# Determination of the biaxial strain in the (001) plane that yields a target maximum zone-centre phonon frequency without LO shift in CaO (rock salt)

We determine the biaxial strain in the (001) plane at which the maximum zone-centre phonon frequency without LO shift of CaO (rock salt) reaches 319.93 cm⁻¹ to within 2.00 cm⁻¹, using r2SCAN+D3(BJ)-ATM calculations performed with the unnamed plane-wave code. Calculations could be carried out only at 0, +1, +2 and +3 %.

A first calculation is made at 0 %, giving 290.46 cm⁻¹.

A result that is too low at the outermost setting leaves only one direction open. The subsequent run therefore used +1 %, for which the value was 305.12 cm⁻¹.

A linear estimate based on the last two runs places the target near +2.0 %. The closest available setting is +2 %, which yields 318.61 cm⁻¹.

The value thus meets the target of 319.93 cm⁻¹ within the stated tolerance, and the search ends here after three runs.